Screening crystals that contain platinum for a target volume per atom

The search is for a crystal among 15 crystals that contain platinum whose volume per atom is 11.8 Å³ within 0.4 Å³. Calculations with PBEsol in VASP are done for one candidate at a time.

For each candidate, the mean atomic mass is already available:

| candidate | structure | mean atomic mass (u) |
|---|---|---|
| Pt2Si | I4/mmm | 139 |
| Co2Ni2PdPt3 | P4mm | 116 |
| MnAlAgPt | F-43m | 96 |
| Mn3Pt2Mo3 | P-6m2 | 105 |
| PtSi | Pnma | 112 |
| AuPt | R-3m | 196 |
| FeNi3Pt4 | P4mm | 127 |
| FeCo2Ni4Pt | P-4m2 | 75 |
| YCdPt | I4mm | 132 |
| CsKPt4Se6 | R3m | 119 |
| AuPt3 | I4/mmm | 196 |
| Fe5Pt2 | C2/m | 96 |
| Fe9CoPt2 | C2/m | 79 |
| LiAgPtH2 | C2/c | 62 |
| CuPt | Pmmn | 129 |

Among crystals that contain platinum, mean atomic mass and volume per atom mostly rise together according to earlier results. This trend was used to pick the next candidate.

1. Mn3Pt2Mo3 was calculated first and gives 13.5 Å³.
2. This is too high, so a crystal with a lower mean atomic mass is taken next: MnAlAgPt, with a mean atomic mass of 96 u. It gives 14.8 Å³.
3. The rule of thumb fails for MnAlAgPt, whose result is further from the target. This shows that mean atomic mass is not the whole story, and the search continues. To bring the result down, LiAgPtH2 was tried, having a lower mean atomic mass of 62 u. It gives 10.7 Å³.
4. The linear estimate based on the last two points gives a mean atomic mass of about 71 u. Among the candidates not yet calculated, FeCo2Ni4Pt is closest at 75 u. It gives 11.1 Å³.
5. Too low a value is obtained, so the search moves to a higher mean atomic mass. Fe9CoPt2, at 79 u, gives 12.0 Å³.

With the target of 11.8 Å³ matched within tolerance, the search ends at this crystal after five runs.